**Screening crystals that contain gold for a wanted minimum optical phonon frequency**

Which of these 10 crystals that contain gold reaches a minimum optical phonon frequency of 119.0 cm⁻¹ (within 4.0 cm⁻¹)? We check one candidate after another with r2SCAN calculations in the unnamed code.

The table below lists the bulk modulus for each candidate, as found in earlier calculations.

```
candidate     structure  bulk modulus (GPa)
AlGaAu     half-Heusler                 109
NbAu3Se4          P-43m                  34
InAuPdSn           P3m1                 101
Zn2AgAu         Heusler                 124
In2AuSb3           Imm2                  47
Cu3Au        Cu3Au type                 161
In2CuAu           P-3m1                  85
InAu7O4            C2/m                  80
InAg2Au           P-6m2                  90
NaAu2            P6/mmm                  79
```

To choose among the candidates, we lean on earlier results for crystals that contain gold. In those, a higher bulk modulus mostly came with a higher minimum optical phonon frequency. Our first calculation is for InAuPdSn. The result is 78.0 cm⁻¹. The result is below the target, so we move to a higher bulk modulus and try Zn2AgAu, at 124 GPa. It gives 96.6 cm⁻¹. A linear estimate based on the last two results lands at a bulk modulus of about 152 GPa. The nearest remaining candidate, Cu3Au (161 GPa), gives 119.9 cm⁻¹. So this crystal matches within the tolerance, and the search stops here.